Density of Li2O (antifluorite) as a function of share of O replaced by Se

The aim of this series of runs is to find the share of O replaced by Se at which the density of Li2O (antifluorite) reaches 2.951 g/cm³, within 0.030 g/cm³. Each run is a PBEsol calculation in Quantum ESPRESSO 7.5. Calculations in this data set can be run only at 0, 25, 75 and 100 %, and no intermediate settings are available.

A first calculation at 0 % returns 2.064 g/cm³.

The search began at one end of the settings, where the result turned out too low. Only one direction was left open after that, and the following run, at 75 %, gave 2.867 g/cm³.

The last step went in the right direction but not far enough, so the next run is made further on, at 100 %, and gives 2.933 g/cm³.

As this lies within the tolerance of the target, the search ended at this point.